Which of 9 crystals of space group P-6 has an elastic constant C12 of 159.5 GPa, within 4.0 GPa? We calculate the elastic constant C12 one candidate at a time with MACE-MPA-0 in MACE.

Here is the mean nearest-neighbour distance of each candidate, as found in earlier calculations.

\begin{tabular}{lr}
\hline
candidate & mean nearest-neighbour distance (Å) \\
\hline
Ti2Ru2AsP & 2.463 \\
Ta3Pt3SiGe2 & 2.505 \\
LiMgPt4 & 2.753 \\
CaHgSnSe3 & 2.763 \\
ScIr6AsP3 & 2.334 \\
Pd6SiGe2 & 2.500 \\
TaNbCN & 2.100 \\
TiTaWN3 & 2.057 \\
Ta3Co3SiGe2 & 2.437 \\
\hline
\end{tabular}

We let earlier results for crystals of space group P-6 guide the choice. In those, the ones with a larger mean nearest-neighbour distance mostly have a lower elastic constant C12.

For ScIr6AsP3, the first candidate, we obtain 180.6 GPa. We need to come down, so we try a larger mean nearest-neighbour distance: Ta3Co3SiGe2 at 2.437 Å, which gives 161.1 GPa. That meets the target of 159.5 GPa, and this crystal is the one we were after.